The question was at which strain along [0001] under uniaxial stress the mean nearest-neighbour distance of AlAs (wurtzite) came to 2.4587 Å, within 0.0005 Å. This was answered by PBEsol calculations in VASP. We could run the calculations at -2, -1, 0, +1 and +2 %, and at no other settings.

First run at -1 %: 2.4550 Å. The value so far was too low. Since stretching a crystal usually moves its atoms apart, the next run used 0 %, on the side this pointed to, and gave 2.4574 Å.

The last two results, joined by a straight line, put the target near +0.5 %. The next run was at +1 %, the closest available, and gave 2.4598 Å. The search ended without a match. The target, 2.4587 Å, lay between the results for 0 % and +1 %, two neighbouring settings, yet both missed it by more than the tolerance. +1 % came closest at 2.4598 Å. Linear interpolation put the target at roughly +0.5 %.